Matching a wanted effective hole mass within a set of crystals that contain nitrogen

Which of 8 crystals that contain nitrogen has an effective hole mass of 0.65 mₑ, within 0.01 mₑ? We calculate the effective hole mass for one candidate at a time, with PBEsol+D3 in GPAW 26.7.0. Before these calculations, all structures had been relaxed with PBEsol.

The band gap of every candidate is known from earlier calculations. Here they are.

```
candidate  structure  band gap (eV)
SiGe5N8         R-3m            2.1
MgGeN2          R-3m            2.4
Ga3AlN4           Pm            2.5
Al7InN8           Cm            2.6
Ba2ZnN2       I4/mmm            0.4
CaSi6N8         Imm2            3.1
Al2GaInN4       P3m1            1.2
Al7GaN8           Cm            3.8
```

The band gap helps us here. In earlier results for crystals that contain nitrogen, crystals with a larger band gap mostly also had a larger effective hole mass.

We start with Al7GaN8. The result is 0.72 mₑ. This lies above the target. So we move to a smaller band gap. CaSi6N8 has 3.1 eV and gives 1.48 mₑ. The result for CaSi6N8 moved away from the target, against the rule of thumb. So the band gap is not all that counts. We continue the search. Being above the target, this calls for a smaller band gap. Ba2ZnN2, at 0.4 eV, gives 0.62 mₑ. This lies below the target. So we move to a larger band gap. Al2GaInN4 has 1.2 eV and gives 0.65 mₑ. This is the crystal we want. It took four runs to find it.